Among 14 crystals that contain tantalum, we searched for one with a Young's modulus of 215.2 GPa to within 10.0 GPa. Each candidate was calculated in turn with PET-OMat-S as implemented in UPET 0.3.1. The following table reports, for each candidate, the volume per atom obtained in earlier calculations.

```
candidate             volume per atom (Å³)
TaC (NiAs type)                       11.8
TaRuPb2O6 (Fm-3m)                     13.1
Ta4VC5 (Immm)                         10.9
TaCo3Ni3Mo (Pm)                       11.9
TaNbC2 (C2)                           12.3
Sr2TaVO6 (P4/mmm)                     13.0
Ti2TaAlC2 (P6_3/mmc)                  13.1
Ti2TaNbSi2Ge2 (Pmm2)                  16.0
TaRuN (P4/nmm)                        12.2
TiTaRu2 (P2/m)                        15.9
TaZn2 (cubic Laves)                   15.0
TaVCN (P-6)                           10.8
TaNbN2 (Fdd2)                         11.0
Ta2NbSiC2 (I4mm)                      14.2
```

Earlier results for crystals that contain tantalum show that those with a larger volume per atom mostly have a lower Young's modulus. This trend guides the choice of candidates.

We started with Ta4VC5, which gave 442.4 GPa. To lower the result, the next candidate needed a larger volume per atom. Ta2NbSiC2, with 14.2 Å³, gave 220.8 GPa. It is therefore the crystal that was looked for. The search required two runs.